The goal is a minimum direct gap of 1.83 eV for SiP (single layer), within 0.02 eV, by adjusting the biaxial strain in its plane. The runs below were done with PBEsol in CP2K 2026.2. For the structures themselves, a relaxation with r2SCAN was done first, and these calculations start from it. Of all the settings one might want, only -2, -1, 0, +1 and +2 % can actually be computed.

The first run, at +2 %, gives 1.62 eV. The first run used a setting at one end of the range, and its value came out too low. That leaves only the settings on one side, so the next run uses 0 %. It gives 1.84 eV. That falls within the tolerance around the target, which ends the search.